Biaxial strain in the (001) plane needed for a given volume per atom in TiSiN (I4_1md)

This search varies the biaxial strain in the (001) plane for TiSiN (I4_1md). The target is a volume per atom of 11.49 Å³, give or take 0.01 Å³. The calculations use MACE-MPA-0 in MACE 0.3.16. Calculations can be done for -0.8, 0, +0.8 and +1.6 % and for no other setting.

The search begins with a run at 0 %, which gives 11.39 Å³. The value so far is too low. We know that stretching a crystal usually gives it more volume. This points to +0.8 % as the next setting. It gives 11.45 Å³.

A straight line through the two latest points suggests +1.33 %. Running at +1.6 %, as close as the settings allow, gives 11.50 Å³. The tolerance is met, so the search ends. It took three runs in total.